This study identifies, by calculation, the share of Cd replaced by Hg required for the density of CdSe (wurtzite) to equal 7.279 g/cm³ within 0.100 g/cm³. All runs use SevenNet-0+D3(BJ) as implemented in SevenNet. Runs are available exclusively at 0, 25, 50, 75 and 100 %, and no intermediate settings were examined.

Starting at 25 %, we obtain 6.105 g/cm³.

The value is too low. Since one run alone does not show which way to proceed, a further run is made at 75 %, which yields 7.261 g/cm³.

This value meets the target within the tolerance, and no further calculations are required.